Our aim was to locate the biaxial strain in the (001) plane at which NbCoSb (half-Heusler) has a volume per atom of 17.47 Å³, allowing a deviation of 0.03 Å³, and we did this through a series of PBEsol calculations in VASP 6.6.1. The set of settings we were able to run comprises 0, +0.8, +1.6 and +2.4 % and nothing else.

The first run, at +0.8 %, gave 17.27 Å³. The value obtained so far was too low, and since stretching a crystal usually gives it more volume, the search moved to +1.6 %, which gave 17.45 Å³. That is close enough to the target of 17.47 Å³, and no further runs were needed.